The aim here is to find the share of Sr replaced by Mg that gives SrO (rock salt) a density of 4.7 g/cm³ within 0.1 g/cm³. All calculations were done with rigid-ion Morse in LAMMPS 22 Jul 2025. Only 0, 25, 50, 75 and 100 % can be used as settings.

Starting at 75 %, I obtain 3.9 g/cm³. Because the result is too low and a single point gives no direction, the next run was at 100 %. It yields 3.5 g/cm³. A straight line through the last two runs reaches the target at about 25 %. The nearest available setting is 25 %, which gives 4.7 g/cm³. The value is within the tolerance, so the search was complete after three runs.